Goal: pick, from 9 crystals with the rock-salt structure that contain tellurium, a crystal with a mean nearest-neighbour distance of 3.253 Å within 0.010 Å. The mean nearest-neighbour distance comes from PBE runs in VASP 6.6.1, one candidate at a time.

Each candidate's mean atomic mass is already known and appears below.

```
candidate	mean atomic mass (u)
CrTe	89.80
BaTe	132.47
YTe	108.25
SnTe	123.16
NdTe	135.92
MnTe	91.27
BiTe	168.29
CdTe	120.00
LaTe	133.25
```

Earlier results show a trend within crystals with the rock-salt structure that contain tellurium. A higher mean atomic mass mostly comes with a larger mean nearest-neighbour distance, which points to the next candidate.

The first candidate is CrTe, with a mean nearest-neighbour distance of 2.861 Å.

Below target. Next comes NdTe, with a higher mean atomic mass (135.92 u), and the result is 3.222 Å.

The result falls short of the target. We move to a higher mean atomic mass and take BiTe (168.29 u), which yields 3.252 Å.

The result lies within the tolerance, so this is the crystal we look for, found after three runs.